# Picking one of the films that contain zinc by its ionisation energy

The search runs over 12 films that contain zinc. The target ionisation energy is 7.749 eV, within 0.100 eV. One candidate at a time gets an HSE06 calculation in VASP. The atoms were not relaxed in these runs. That step had been done before, with PBEsol.

Here is the band gap of each candidate. We know these from earlier calculations.

```
candidate          crystal structure                     film  band gap (eV)
ZnCd2SeS2(100)                  Imm2                    6.1 Å          2.871
ZnCd3Se3S(010)                    Cm                   10.4 Å          2.552
ZnCdSnO4(010)                      –  10 Å, Zn at the surface          2.535
CdZnS2(11-20)                    R3m                    7.9 Å          3.143
ZnSe(110)                zinc blende                   12.0 Å          2.888
CsKZn2P2(11-20)                    –   8 Å, Cs at the surface          1.962
TiZnO3(10-11)                    R-3                    8.4 Å          4.445
Zn5TeSeS3(100)                  Imm2                    3.9 Å          2.775
ZnCdTeSe(11-20)                  R3m                    6.4 Å          2.469
ZnCdHgTe3(010)                  Imm2                    9.0 Å          1.910
Zn2Hg2SeS3(11-20)                  –   8 Å, Se at the surface          2.375
Zn3W3Se4O8(001)                    –   7 Å, Se at the surface          0.705
```

We can lean on earlier results for films that contain zinc. In those, the ionisation energy is mostly higher where the band gap is larger. So we pick candidates with that in mind. The first candidate is ZnCdTeSe(11-20). Its ionisation energy comes out at 5.942 eV. Too low. We move to CdZnS2(11-20), whose band gap is larger at 3.143 eV. That gives 6.696 eV. The last two results define a straight line. That line reaches the target near a band gap of 4.084 eV. So we take TiZnO3(10-11), at 4.445 eV, and get 7.796 eV. This meets 7.749 eV within the tolerance. So the search has found its crystal.